**Screening of crystals that contain tellurium for a target effective hole mass**

Calculations with PBEsol in the unnamed plane-wave code are used to find, among 15 crystals that contain tellurium, a crystal whose effective hole mass equals 0.109 mₑ to within 0.010 mₑ. Only one candidate is calculated at a time.

The candidates are listed below together with their band gap, taken from earlier calculations.

| candidate | structure | band gap (eV) |
|---|---|---|
| Mg3Zn2CdTe6 | P31m | 1.295 |
| LiIn2CuTe4 | I-4 | 0.642 |
| MgZn3Te4 | P6_3mc | 1.385 |
| Mg4Cd4TeSe3S4 | Imm2 | 1.189 |
| MgBe4CdTe6 | P3 | 2.016 |
| Zn4TeSe3 | R3m | 0.458 |
| Li2YSbTe4 | P2/m | 0.828 |
| Ga4Te2Se3S | Cm | 1.538 |
| Al2Ag2TeSe3 | C2 | 1.013 |
| Mg2AlAuTe4 | I-42m | 1.145 |
| Zn2Cd3HgTe6 | P1 | 0.504 |
| Pb2TeS | R-3m | 0.407 |
| ZnAlSbTe | R3m | 1.095 |
| MgZnHgTe3 | C222 | 0.712 |
| Al2TeS2 | I4_1md | 2.559 |

The choice of the next candidate was guided by earlier results for crystals that contain tellurium, according to which the effective hole mass mostly rises with the band gap.

A first calculation is performed for LiIn2CuTe4 and yields an effective hole mass of 0.196 mₑ. With the result above the target, Zn2Cd3HgTe6 is selected next for its smaller band gap of 0.504 eV. This yields 0.113 mₑ. As this value lies within the tolerance of the target, the search among the crystals was concluded with this candidate.